### Selection of crystals of space group P-4m2 by band gap

The aim was to find which of 11 crystals of space group P-4m2 had a band gap of 2.623 eV, within 0.100 eV. The band gap was calculated for one candidate at a time with rSCAN in GPAW 26.7.0. Relaxed structures were taken from prior PBEsol calculations.

The following table lists the mean atomic mass of each candidate, which was known before any calculation.

```
candidate,mean atomic mass (u)
YNbO4,41
HfTiNi2Si2,67
TiAlTlAs2,86
LuTaS4,81
Al2Ga3InP6,47
HfAlTlAs2,112
LuTaSe4,112
ScTaO4,48
ScNbO4,34
LaNbO4,49
NbAlO4,31
```

In earlier results for crystals of space group P-4m2, those with a higher mean atomic mass mostly had a smaller band gap, and this trend guided the search. First, Al2Ga3InP6 was calculated, giving 1.712 eV. The result was below the target, and the next candidate was chosen with a lower mean atomic mass. This was NbAlO4 (31 u), which gave 2.647 eV. This was the crystal that had been looked for, and the search ended after two runs.